Screening crystals that contain nitrogen for a chosen effective electron mass

We are looking among 10 crystals that contain nitrogen for one with an effective electron mass of 1.5 mₑ, give or take 0.1 mₑ. Each candidate is calculated separately with WC in Quantum ESPRESSO 7.5.

For each candidate, the band gap is already known from earlier calculations, as listed here.

```
candidate         band gap (eV)
NaN3 (R-3m)                 4.0
BaSrIN (R3m)                1.5
SiGeC4N8 (P-43m)            4.4
B2PN (Pmc2_1)               0.8
CuCSN (P6_3mc)              1.9
B2PN (P-4m2)                0.3
AgNO3 (R3m)                 1.4
ZnSiN2 (P3m1)               0.7
Al2PN (Pmc2_1)              0.5
ScInN2 (P4/mmm)             0.5
```

Among crystals that contain nitrogen, a larger band gap has mostly gone with a larger effective electron mass in earlier results. That guides which candidate we try.

1. The first candidate is AgNO3, and its effective electron mass comes out as 0.8 mₑ.
2. That is too low, so the next pick has a larger band gap: NaN3, at 4.0 eV. It gives 1.5 mₑ.

The search stops with this crystal, since it is the one we were looking for.